**Finding which of the crystals of space group R-3c reach a wanted maximum zone-centre phonon frequency without LO shift**

Here 9 crystals of space group R-3c are screened for a maximum zone-centre phonon frequency without LO shift of 1233.3 cm⁻¹, within 40.0 cm⁻¹. The maximum zone-centre phonon frequency without LO shift of each candidate is computed separately with PET-OMat-S in UPET. The table below gives the known mean atomic mass for every candidate.

\begin{tabular}{lr}
\hline
candidate & mean atomic mass (u) \\
\hline
Sr3As2 & 82.54 \\
YCoO3 & 39.17 \\
NaNO3 & 17.00 \\
Al2S3 & 30.03 \\
Ga2S3 & 47.13 \\
ScCoO3 & 30.38 \\
In2S3 & 65.16 \\
Co3C & 47.20 \\
NbAl5 & 37.97 \\
\hline
\end{tabular}

Within crystals of space group R-3c, earlier results show a trend. Those whose mean atomic mass is higher mostly have a maximum zone-centre phonon frequency without LO shift that is lower. This trend guides which candidate is taken next. Beginning with NbAl5, the calculated maximum zone-centre phonon frequency without LO shift is 361.2 cm⁻¹. Since the result is too low, NaNO3 is chosen next for its lower mean atomic mass of 17.00 u. It yields 1371.9 cm⁻¹. The result is above the target. The next candidate, Al2S3, has a higher mean atomic mass of 30.03 u and gives 392.0 cm⁻¹. The three runs did not yield a crystal that meets the target of 1233.3 cm⁻¹. On the basis of the results and the search rule, such a crystal would have a mean atomic mass between 17.00 u and 30.03 u. There is no remaining candidate in that range. The closest value obtained was 1371.9 cm⁻¹, for NaNO3.